We determine, with PBEsol in VASP, the pressure at which Zr2HfNbO8 (R-3m) attains a volume per atom of 10.307 Å³ to within 0.010 Å³. The accessible settings are restricted to 0, 2.5, 5 and 7.5 GPa.

We begin at 0 GPa and obtain 10.582 Å³. The result so far is too high. Given that pressure lowers the volume per atom, 2.5 GPa is run next and yields 10.484 Å³.

A linear estimate from the last two runs points to about 7.0 GPa. We run the nearest setting, 7.5 GPa, and obtain 10.302 Å³. This meets the target of 10.307 Å³ within tolerance, ending the search after three runs.